The target is a volume per atom of 26.878 Å³ ± 0.050 Å³ for Ga4Bi2SbP (I-42m). The pressure is varied, and each setting is evaluated with r2SCAN in GPAW. The runs are restricted to the settings 0, 0.5, 1, 1.5 and 2 GPa.

An initial calculation at 0 GPa resulted in 27.839 Å³. As the result is too high and pressure lowers the volume per atom, the search was moved accordingly. With 0.5 GPa, 27.591 Å³ was obtained. Joining the last two results by a straight line puts the target at roughly 1.94 GPa. At 2 GPa, the nearest available setting, the result was 26.908 Å³. The target of 26.878 Å³ is thereby met within the tolerance, and the search was stopped.